The question here is which pressure brings the density of W2MoSi6 (C222) to 8.905 g/cm³, within 0.020 g/cm³. We answer it with PBEsol calculations in VASP 6.6.1. Results can be obtained for 0, 2.5, 5 and 10 GPa and nothing in between.

A first calculation at 0 GPa yields 8.771 g/cm³. With the current value too low, we can use a simple physical fact. Pressure raises the density. Following this, the search moves to 2.5 GPa and obtains 8.866 g/cm³. The step was in the right direction but too short, so we go on to 10 GPa and get 9.128 g/cm³. The results at 2.5 GPa and 10 GPa fall on either side of the target, so we try 5 GPa, between the two. It gives 8.956 g/cm³. The target of 8.905 g/cm³ turns out to lie in a gap between two neighbouring settings, 2.5 GPa and 5 GPa. Neither result is within the tolerance, so no setting qualifies. The closer one is 2.5 GPa, with 8.866 g/cm³, and a straight-line estimate between them places the target at about 3.6 GPa.